Determination of the pressure that gives NdNi3C (Pm-3m) a prescribed volume per atom

This entry determines the pressure at which NdNi3C (Pm-3m) attains a volume per atom of 12.20 Å³, within a tolerance of 0.02 Å³. The calculations use PBEsol and were run in VASP. The available settings are restricted to 0, 1.5, 3, 4.5 and 6 GPa, and no intermediate values can be computed.

Starting at 3 GPa, one obtains 12.26 Å³.
The next run uses 6 GPa and gives 12.06 Å³. This setting was chosen because the value so far was too high, and pressure lowers the volume per atom.
According to a straight line through the last two points, the target lies at about 3.9 GPa. Of the available settings, 4.5 GPa is nearest. It yields 12.16 Å³.
The search ends without a setting that satisfies the tolerance. The closest result, 12.16 Å³, belongs to 4.5 GPa. The target of 12.20 Å³ lies between the results for 3 GPa and 4.5 GPa, and a straight line between them meets it at about 3.9 GPa.